Finding a target density in crystals of space group Cmce

Goal: among 8 crystals of space group Cmce, find one whose density is 2.0 g/cm³ within 0.1 g/cm³. Calculations use PBE+D3(BJ) in VASP 6.6.1, one crystal at a time. The mean atomic mass of each candidate is already known:

| candidate | mean atomic mass (u) |
|---|---|
| As | 74.92 |
| Ga | 69.72 |
| I | 126.90 |
| Cl | 35.45 |
| F | 19.00 |
| Br | 79.90 |
| LiP2 | 22.96 |
| CS2 | 25.38 |

Earlier results show a trend for crystals of space group Cmce. A higher mean atomic mass usually comes with a higher density. We choose candidates with this in mind.

The search begins with LiP2. The result is 2.5 g/cm³.

This is too high, so we pick a crystal with a lower mean atomic mass: F, at 19.00 u. It gives 2.0 g/cm³.

This crystal is the one we were looking for.